## Matching a target ionisation energy within films that contain phosphorus

Our aim is a crystal with an ionisation energy of 4.715 eV, within 0.030 eV, among 10 films that contain phosphorus. We calculate candidates one after the other with PBE in SIESTA. The crystal structures come from an earlier relaxation with PBEsol.

The table shows the band gap of every candidate, taken from earlier calculations.

```
candidate	crystal structure	film	band gap (eV)
Al2GaIn2P5(11-20)	R3m	4.0 Å	2.03
ScP(11-20)	P6_3/mmc	3.7 Å	0.99
AlGa3AsP3(11-20)	R3m	5.8 Å	0.35
AlIn4As2P3(11-20)	R3m	8.3 Å	1.33
In3AsPN(11-20)	P3m1	6.0 Å	0.47
AlGaIn2As3P(010)	Cm	10.3 Å	0.94
GaPO4(100)	I-4	7.4 Å	3.23
Ga2InP3(010)	Imm2	17.7 Å	0.86
AlIn4As3P2(100)	C2	9.4 Å	0.98
Al3In2As4P(010)	Imm2	4.1 Å	1.71
```

Among films that contain phosphorus, a larger band gap mostly goes with a higher ionisation energy, according to earlier results. The search uses this to pick candidates.

The first candidate is AlGaIn2As3P(010), and its ionisation energy comes out at 4.972 eV.

We are above the target and move to a smaller band gap: Ga2InP3(010), at 0.86 eV, yields 5.114 eV.

Against the rule of thumb, Ga2InP3(010) takes us further from the target. The band gap is clearly not all that counts, and we go on. To bring the value down, we take In3AsPN(11-20), a crystal with a smaller band gap of 0.47 eV. The result is 4.725 eV.

This crystal is the one the search looks for, so it ends here.